Crystals of space group R3m screened for a given Fermi velocity

Calculations with PW91 in GPAW were run one candidate at a time to find which of 8 crystals of space group R3m had a Fermi velocity of 3.39 ×10⁵ m/s, within 0.10 ×10⁵ m/s. The calculations started from crystal structures that had been relaxed with PBEsol.

The mean atomic mass of each candidate was already known and is listed below.

```
candidate,mean atomic mass (u)
CuBiSe2,107.62
AlGaSbN,58.12
TaSiC2,58.26
SiPbBi2,163.31
NbSiC2,36.25
NiAgAsCl,69.23
SiPbAs2,96.28
HgPbTeSe,153.59
```

Among crystals of space group R3m, earlier results indicated that the Fermi velocity was mostly higher where the mean atomic mass was higher. The search was guided by this. TaSiC2 was taken first, and its Fermi velocity came out at 3.67 ×10⁵ m/s. The result was above the target, and we moved to a lower mean atomic mass with AlGaSbN (58.12 u), which gave 5.48 ×10⁵ m/s. Against expectation from the rule of thumb, the value for AlGaSbN moved away from the target, so other factors besides mean atomic mass played a part. The search was continued. Because the last result was too high, NbSiC2, with a lower mean atomic mass of 36.25 u, was calculated next and gave 3.36 ×10⁵ m/s. This was the crystal we had been looking for, and the search ended there.